**Setting the mean nearest-neighbour distance of W2MoSi6 (C222) by varying the biaxial strain in the (100) plane**

For W2MoSi6 (C222), the biaxial strain in the (100) plane giving a mean nearest-neighbour distance of 2.56 Å (within 0.01 Å) is determined by a series of PBEsol runs in VASP 6.6.1. No settings other than -2.4, -1.2, 0, +1.2 and +2.4 % were considered in the runs.

The search is started at -1.2 %, which gives 2.53 Å.

The result is too low, and stretching a crystal usually moves its atoms apart. The next setting is therefore 0 %, for which 2.56 Å is obtained. The target is thus met within the tolerance after two runs.